Which of 11 crystals of three elements has a band gap of 1.249 eV, within 0.100 eV? To answer this, PW91 calculations in Quantum ESPRESSO 7.5 were run for one candidate at a time. All structures were taken from prior relaxations with PBEsol.

For all candidates, the mean atomic mass was known beforehand:

| candidate | structure | mean atomic mass (u) |
|---|---|---|
| In4As3P | Pmm2 | 89.38 |
| La2SO2 | P-3m1 | 68.38 |
| La4S3O3 | P2/m | 69.98 |
| Ga3AlN4 | Pm | 36.52 |
| Si2GeN4 | I-42d | 26.40 |
| AgAuS | Cmcm | 112.30 |
| CaYMg4 | P-6m2 | 37.70 |
| LaScO3 | P6_3/mmc | 46.37 |
| Hf3TiN4 | Pm-3m | 79.92 |
| InAu2Pd | P4/mmm | 153.79 |
| HfNF | half-Heusler | 70.50 |

Earlier data on crystals of three elements linked a higher mean atomic mass with a smaller band gap in most cases. This relation, limited to crystals of three elements, directed the search. Candidate 1, La2SO2, gave a band gap of 3.089 eV. Above target, so the search moved to a higher mean atomic mass: AgAuS (112.30 u) gave 0.394 eV. A linear estimate from the last two results placed the target near a mean atomic mass of 98.37 u. The closest candidate left was In4As3P, at 89.38 u, which gave 0.000 eV. Against expectation, In4As3P moved the result away from the target, showing that the mean atomic mass did not account for everything. The search continued. Since the value fell short of the target, La4S3O3 was chosen for its lower mean atomic mass of 69.98 u. Its result was 1.215 eV. With this result inside the tolerance, the crystal was identified and no further candidates were examined. The search used four runs.